Searching films with (11-20) faces for a chosen surface energy

This search goes through 12 films with (11-20) faces to find one with a surface energy of 0.9 J/m², within 0.1 J/m². The surface energy is calculated with PET-OMat-S in UPET, one candidate at a time.

The table below collects the mean nearest-neighbour distance for all candidates, known from earlier calculations.

| candidate | crystal structure | film | mean nearest-neighbour distance (Å) |
|---|---|---|---|
| AlGaInN3(11-20) | P3m1 | 6.6 Å | 1.9074 |
| Co2PBr(11-20) | P-6m2 | 4.9 Å | 2.2197 |
| ZnCuS2(11-20) | P3m1 | 5.5 Å | 2.2380 |
| ZrNbN2(11-20) | P-6m2 | 7.7 Å | 2.1468 |
| GaAuTe2(11-20) | R3m | 6.8 Å | 2.6385 |
| Al2CO(11-20) | P-6m2 | 6.9 Å | 1.9323 |
| ZrHfN2(11-20) | P-6m2 | 7.9 Å | 2.1539 |
| TiCrC2(11-20) | R-3m | 4.4 Å | 1.9898 |
| Al4CdPt(11-20) | R-3m | 8.5 Å | 2.5581 |
| AlInP2(11-20) | P3m1 | 6.0 Å | 2.4003 |
| AgAu(11-20) | R-3m | 8.8 Å | 2.8439 |
| CdPb3S4(11-20) | R-3m | 6.1 Å | 2.6370 |

Here a trend helps: among films with (11-20) faces, a larger mean nearest-neighbour distance mostly goes with a lower surface energy, according to earlier results. This guides which candidate to try next.

We begin with ZrNbN2(11-20). Its calculated surface energy is 2.1 J/m². The value lies above the target. A crystal with a larger mean nearest-neighbour distance is therefore next: CdPb3S4(11-20), whose mean nearest-neighbour distance is 2.6370 Å. It gives 0.4 J/m². A straight line through the last two results puts the target at a mean nearest-neighbour distance of about 2.4928 Å. Among the crystals left, Al4CdPt(11-20) comes nearest (2.5581 Å), and it gives 1.0 J/m². This is the crystal we were looking for, so the search is finished.